This entry seeks a crystal with a net spin moment per atom of 0.4 μB, within 0.1 μB, among 13 crystals that contain manganese. Each candidate is calculated in turn with LAK, using VASP 6.6.1. The geometries were taken from an earlier relaxation with PBEsol. The density of states near the Fermi level of each candidate is known from earlier calculations and is listed below.

\begin{tabular}{lr}
\hline
candidate & DOS within 0.2 eV of the Fermi level (states/eV per atom) \\
\hline
ScMn2InO6 (P-3m1) & 0.08 \\
K2MnAuF6 (Fm-3m) & 0.14 \\
MnMoB2O6 (R-3) & 0.24 \\
SmMn2Si2 (I4/mmm) & 0.83 \\
MnGaRh2 (Heusler) & 0.50 \\
MnCoAg2O4 (I-4m2) & 0.43 \\
MnCo2Ge (Heusler) & 0.34 \\
MnCo3 (Pmmm) & 0.65 \\
MnCoNi6 (P4/mmm) & 0.78 \\
MnFeBi2O6 (R3) & 0.42 \\
LaMnCoSi2 (I-4m2) & 0.54 \\
Mn3Zn4Au (Cmmm) & 0.53 \\
MnCo2Pd2 (R3m) & 0.57 \\
\hline
\end{tabular}

Earlier results for crystals that contain manganese show that those with a higher density of states near the Fermi level mostly have a larger net spin moment per atom. This guides the choice of candidate.

The first candidate is MnMoB2O6, with a net spin moment per atom of 0.7 μB.

With the result above the target, K2MnAuF6 follows, having a density of states near the Fermi level of 0.14 states/eV per atom, which is lower. Its result is 0.4 μB.

As the value meets the target of 0.4 μB within the tolerance, the search ends with this crystal.